Calculations with PET-OMat-S+D3(BJ) in UPET are used to find the biaxial strain in the (001) plane at which K2PtCl6 (Fm-3m) has a volume per atom of 25.10 Å³, to within 0.03 Å³. At settings other than -2.25, -1.5, -0.75 and 0 %, no runs could be done.

Starting at −0.75 % gives a value of 25.32 Å³.

Up to this point the value was too high. It is known that stretching a crystal usually gives it more volume, so the search moved to −1.5 % and obtained 25.10 Å³. The result lies close enough to 25.10 Å³ to count as a match, and the search stopped here.